The question here is which thickness of a film with (100) faces gives ZnCd2Se2S (I-4m2) a band gap of 1.250 eV, to within 0.040 eV. Calculations with LDA, run in CP2K, are used to answer it. Before these calculations, the crystal structures had been relaxed with r2SCAN. Calculations are available only at the following settings: 4.2, 6.3, 8.4 and 10.5 Å.

We begin at 6.3 Å, which yields 1.497 eV.

This is too high. One run does not show which way to move, so a second run is made at 10.5 Å. It gives 1.258 eV. This value satisfies the tolerance, so the protocol stops at this point.